The aim was a mean nearest-neighbour distance of 2.1103 Å for Rh5B4 (P6_3/mmc), with a tolerance of 0.0006 Å, reached by varying the strain along [11-20] under uniaxial stress. All runs were done in GPAW at the PBEsol level. Runs were available for -1.5, -1, -0.5 and 0 %, and only for these.

At -0.5 %, the starting point, the result was 2.1179 Å. The result up to this point was too high, and stretching a crystal usually moves its atoms apart. The search accordingly moved to -1 %, where the value was 2.1141 Å. A linear estimate from the last two runs put the target at about -1.50 %. The run was made at -1.5 %, the closest setting available, and gave 2.1104 Å. The result lay within the tolerance of the target, so no further runs were made.

The following table records every run in the order it was made.

| strain (%) | mean nearest-neighbour distance (Å) |
|---|---|
| -0.5 | 2.1179 |
| -1 | 2.1141 |
| -1.5 | 2.1104 |